The aim is to find, among 12 films that contain mercury, one with a work function of 4.2 eV, within 0.1 eV. Candidates are calculated one by one with PBEsol in Quantum ESPRESSO 7.5.

From earlier calculations, the mean nearest-neighbour distance values are as follows.

```
candidate          crystal structure                     film  mean nearest-neighbour distance (Å)
Nb3Hg2(001)                        –   8 Å, Hg at the surface                                 2.86
Mg5Zn3Hg2O10(001)                  –  11 Å, Hg at the surface                                 2.09
Na2HgSn(110)                   F-43m                    5.1 Å                                 2.97
In2Hg(100)                    I4/mmm                    3.4 Å                                 2.96
CdNiHg2Pb2(11-20)               R-3m                    7.0 Å                                 2.68
HgRu2Si(110)                  P4/mmm                    4.1 Å                                 2.53
Hg2P3Cl(001)                    C2/c                   15.0 Å                                 2.38
Zn2Hg3(101)                        –  12 Å, Zn at the surface                                 2.91
CaHg(110)                  CsCl type                    7.9 Å                                 3.17
Cd2Hg3(101)                        –  12 Å, Cd at the surface                                 3.07
Ca3TlHg(100)                       –   8 Å, Tl at the surface                                 3.14
NaHg(001)                       Cmcm                   10.3 Å                                 3.08
```

The choice follows a trend seen in earlier results for films that contain mercury: where the mean nearest-neighbour distance is larger, the work function is mostly smaller. The first candidate is Nb3Hg2(001), with a calculated work function of 4.7 eV. This is too high, so the next candidate has a larger mean nearest-neighbour distance: Cd2Hg3(101), with 3.07 Å. It gives 4.2 eV. This is the crystal that was looked for, after two runs.